The goal is the share of N replaced by C at which AlGa5P2N4 (Cm) has a lattice parameter a of 12.6254 Å, to within 0.0100 Å. Runs use PET-MAD-S 1.6+D3(BJ) in UPET 0.3.1. Runs are restricted to 0, 8.33, 12.5 and 25 %, and no other settings can be requested.

The search begins at 8.33 %, with a result of 12.6511 Å. The value is too high. With a single point the direction is unclear, so we try 0 %, which gives 12.5958 Å. The search ends without a match. The target of 12.6254 Å falls between the results of the neighbouring settings 0 % and 8.33 %, and both miss it by more than the tolerance. 8.33 % comes closest, at 12.6511 Å. Linear interpolation puts the target near 4.5 %.